The lattice parameter a of YGaIn2N4 (Pm) should come to 5.55 Å, within 0.01 Å. The question is which pressure achieves this. Runs with optB88-vdW in SIESTA 5.4.2 are used to find out. Only 0, 1.5, 3 and 6 GPa can be used. Other settings are not available for runs.

A first calculation at 0 GPa gives 5.61 Å. So far the result is too high. Since pressure usually shortens the lattice parameters, the search moves to 1.5 GPa. That run gives 5.58 Å.

A linear estimate from the last two runs points to about 3.0 GPa. The closest setting that can be used is 3 GPa. The result there is 5.55 Å. That is close enough to 5.55 Å. No further runs are needed.

The following table gathers every run from the text. Each appears in the order it was made.

```
pressure (GPa)  a (Å)
0                5.61
1.5              5.58
3                5.55
```